I looked for a crystal among 10 crystals that contain zinc whose Young's modulus is 239.71 GPa to within 8.00 GPa, computing one at a time with PBEsol in Quantum ESPRESSO. Each candidate's volume per atom, from earlier calculations:

| candidate | structure | volume per atom (Å³) |
|---|---|---|
| MgZnCdTe3 | P3m1 | 31.795 |
| MgZnO2 | P4/nmm | 9.546 |
| ZnGeN2 | I-42d | 11.290 |
| Mg3ZnSe4 | P-43m | 25.150 |
| ZnAlAsSe | R3m | 22.589 |
| MgZnAl4Se8 | F-43m | 21.535 |
| MgZn2Se3 | P3m1 | 23.501 |
| LiZn | Fd-3m | 13.796 |
| MgZnSi2As4 | I-4 | 22.392 |
| ZnCd3Se4 | Cm | 26.689 |

For crystals that contain zinc, previous calculations show volume per atom and Young's modulus mostly moving in opposite directions: a larger volume per atom, a lower Young's modulus. The choice follows from that.

First candidate MgZnCdTe3, result 40.39 GPa.

Fell short. Next, LiZn, whose volume per atom is smaller at 13.796 Å³, gives 76.95 GPa.

As the value fell short of the target, MgZnO2, whose volume per atom is smaller at 9.546 Å³, was calculated next and gave 238.63 GPa.

It matches 239.71 GPa, which ends the search after three runs.